Finding a crystal with a chosen elastic constant C11 among crystals that contain titanium

Which of 10 crystals that contain titanium has an elastic constant C11 of 311.9 GPa, within 9.0 GPa? To answer this, the elastic constant C11 is calculated for one candidate at a time with optB88-vdW in VASP. The table below gives the mean nearest-neighbour distance of each candidate, taken from earlier calculations.

```
candidate,mean nearest-neighbour distance (Å)
CaTiO3 (cubic perovskite),2.0953
TiAl (P4/mmm),2.8140
PbTiO3 (cubic perovskite),2.1378
TiCu3 (Cu3Au type),2.6710
TiPtSi (half-Heusler),2.5553
TiN (rock salt),2.1226
TiTaW2 (Heusler),2.7786
SrTiO3 (cubic perovskite),2.1252
TiNi3 (Cu3Au type),2.5457
Li2TiAl (Heusler),2.6759
```

In earlier results for crystals that contain titanium, a lower elastic constant C11 was mostly found where the mean nearest-neighbour distance was larger. This relation, limited to crystals that contain titanium, is used to select candidates.

1. The first candidate is TiN, with an elastic constant C11 of 597.3 GPa.
2. Too high, so the search moves to a larger mean nearest-neighbour distance. TiTaW2, at 2.7786 Å, yields 296.8 GPa.
3. The result is below the target, which points to a crystal with a smaller mean nearest-neighbour distance. Li2TiAl, whose mean nearest-neighbour distance is 2.6759 Å, gives 88.4 GPa.
4. With Li2TiAl the result moves the wrong way, so the mean nearest-neighbour distance is only a rough guide. The search continues from here. Since the result falls short of the target, SrTiO3 is chosen next for its smaller mean nearest-neighbour distance of 2.1252 Å. Its value is 334.4 GPa.
5. On a straight line through the two latest results, the target corresponds to a mean nearest-neighbour distance of about 2.1756 Å. Among the remaining candidates PbTiO3 is nearest, with 2.1378 Å. Its value is 309.0 GPa.

The calculation for PbTiO3 gives 309.0 GPa, which lies within the tolerance. The search ends here, after five runs.